## Search over share of S replaced by Te for a chosen density of SiS2 (I-42d)

SevenNet-l3i5 calculations in SevenNet are used to find the share of S replaced by Te at which SiS2 (I-42d) has a density of 3.48 g/cm³, to within 0.10 g/cm³. The available settings are 0, 25, 50, 75 and 100 %, and no runs can be made at other values.

The first run, at 25 %, gives 2.94 g/cm³.

Too low. One run does not show which way to go, so a second run is made at 0 %: 2.19 g/cm³.

From a linear estimate, the target lies at about 43 %. Running the nearest setting, 50 %: 3.53 g/cm³.

This meets the target within the tolerance, and no further runs are needed.